Exercise: which of 10 crystals of three elements has an elastic constant C13 of 59.2 GPa, within 2.0 GPa? The elastic constant C13 is calculated with r2SCAN in VASP 6.6.1, one candidate at a time. From earlier calculations, the candidates have the following values of volume per atom.

| candidate | structure | volume per atom (Å³) |
|---|---|---|
| B2PN | P3m1 | 8.78 |
| GaBP2 | R3m | 15.82 |
| MgTiN2 | P3m1 | 10.90 |
| RbBrO3 | R3m | 17.89 |
| TlCuS2 | P-4m2 | 22.30 |
| Al10WMo | P312 | 15.08 |
| Sc3InN4 | R-3m | 11.78 |
| Sc2InN3 | I4/mmm | 11.90 |
| Si2SnC3 | P6_3mc | 12.16 |
| GaBSb2 | P-4m2 | 23.20 |

Use the trend found earlier for crystals of three elements: a larger volume per atom mostly means a lower elastic constant C13.

Calculating TlCuS2 first yields an elastic constant C13 of 54.4 GPa. The result is below the target, so we move to a smaller volume per atom and take RbBrO3, at 17.89 Å³. Result: 15.2 GPa. With RbBrO3, the result departs from the target despite the rule of thumb. Volume per atom is therefore not everything, and we proceed. Since the value is too low, MgTiN2 follows, its volume per atom being smaller at 10.90 Å³. It yields 78.2 GPa. The last two results, on a straight line, meet the target at a volume per atom of about 13.01 Å³. Nearest among those left: Si2SnC3, 12.16 Å³, giving 58.1 GPa. This is the crystal sought, found after four runs.